Adjusting the biaxial strain in the (0001) plane to set the mean nearest-neighbour distance of Sn3SeS5 (P3m1)

For Sn3SeS5 (P3m1), the goal is a mean nearest-neighbour distance of 2.581 Å within 0.001 Å, and PET-MAD-S 1.6+D3(BJ) calculations in UPET 0.3.1 are used to find the biaxial strain in the (0001) plane that achieves it. Because the runs could be performed only at -0.75, 0, +0.75 and +1.5 %, the search for the wanted value is restricted to these settings.

The first run, at 0 %, gives 2.589 Å. The value so far was too high. Because stretching a crystal usually moves its atoms apart, the next run used -0.75 %, which gave 2.581 Å. At -0.75 %, the value of 2.581 Å satisfies the target of 2.581 Å, which completes the search in two runs.